**Setting the volume per atom of K2Te3 (Pnma) by biaxial strain in the (001) plane**

Calculations with PBEsol in GPAW 26.7.0 were run to find the biaxial strain in the (001) plane that brings the volume per atom of K2Te3 (Pnma) to 36.706 Å³, within 0.050 Å³. Runs are restricted to 0, +0.75, +1.5 and +2.25 %, and no intermediate settings can be computed.

The search begins at 0 %, which gives 36.099 Å³. So far the value is too low. Since stretching a crystal usually gives it more volume, the next setting lies on the side that corrects this, and +1.5 % gives 36.680 Å³. That is close enough to 36.706 Å³, so the search stops after two runs.